**Search over biaxial strain in the (001) plane for a target mean nearest-neighbour distance of SiGe2Pb (P-4m2)**

The question addressed is at which biaxial strain in the (001) plane the mean nearest-neighbour distance of SiGe2Pb (P-4m2) reaches 2.533 Å, within 0.001 Å. This is answered by rev-vdW-DF2 calculations in VASP. Only the settings -1, -0.5, 0, +0.5 and +1 % are available for the runs.

A first run was made at +0.5 %, giving 2.548 Å. With the value so far being too high, the search is moved towards -0.5 %, because stretching a crystal usually moves its atoms apart. This run gives 2.538 Å. According to a straight line through the last two points, the target lies at about -1.00 %. A run at the nearest setting, -1 %, yielded 2.533 Å. This agrees with the target of 2.533 Å within the tolerance. The search is therefore completed, after three runs.